### Searching crystals of space group P4/nmm for a target elastic constant C11

Which of 10 crystals of space group P4/nmm had an elastic constant C11 of 118.4 GPa, within 6.0 GPa? To find out, we calculated the elastic constant C11 of one candidate at a time, using EAM in LAMMPS.

For each candidate, the mean nearest-neighbour distance was available from earlier calculations, and we gathered these values into the table below.

| candidate | mean nearest-neighbour distance (Å) |
|---|---|
| TiCuW | 2.67 |
| CoAg | 2.59 |
| Ti2NiCu | 2.58 |
| CoCu | 2.51 |
| CoNiPt | 2.50 |
| TiTaCu | 2.71 |
| NiPd | 2.55 |
| Cu2Ag3 | 2.71 |
| Ti2CoCu | 2.58 |
| CoNiPd4 | 2.63 |

We used a trend seen in earlier results for crystals of space group P4/nmm: those with a larger mean nearest-neighbour distance mostly had a lower elastic constant C11. This guided which candidate we picked.

1. We started with Ti2CoCu. Its elastic constant C11 was 126.5 GPa.
2. The last value was too high, so we looked for a larger mean nearest-neighbour distance. With 2.59 Å, CoAg fit, and it gave 209.4 GPa.
3. The result for CoAg moved away from the target, against the rule of thumb. So the mean nearest-neighbour distance was not all that mattered. We continued the search. Since the value was too high, the next candidate needed a larger mean nearest-neighbour distance. We took TiTaCu (2.71 Å), which gave 119.6 GPa.

This crystal met the target of 118.4 GPa within the tolerance, so we stopped.